Which of 14 crystals of space group Cm has an effective electron mass of 1.845 mₑ, within 0.030 mₑ? Candidates were calculated one after another with SCAN in VASP. All calculations were performed on structures relaxed beforehand with r2SCAN. For each candidate, the table below lists the band gap from earlier calculations.

```
candidate     band gap (eV)
Al2In4SbAs5           0.404
Zn5HgTe6              1.011
AlGa2InO6             2.590
Sc3Al2InN6            1.631
Al3Sb2As              1.084
Zn5HgSe2S4            1.261
Be5HgTe6              1.678
AlGa2In3P6            1.312
Zr2SnPb3O9            3.365
Cd3TeSeS              0.842
Al3InSb3As            0.564
AlBN2                 2.695
Zr2Si2SO7             3.272
Ge3Sb2Te3Se3          0.442
```

In earlier results for crystals of space group Cm, those with a larger band gap were mostly found to have a larger effective electron mass, and the candidates were selected accordingly.

We began with Al3Sb2As, whose effective electron mass comes out as 0.125 mₑ. The result falls short of the target. Moving to a larger band gap, we calculated Zr2Si2SO7 (3.272 eV) and obtained 1.853 mₑ. No other candidates were needed, because this crystal meets the target of 1.845 mₑ within the tolerance.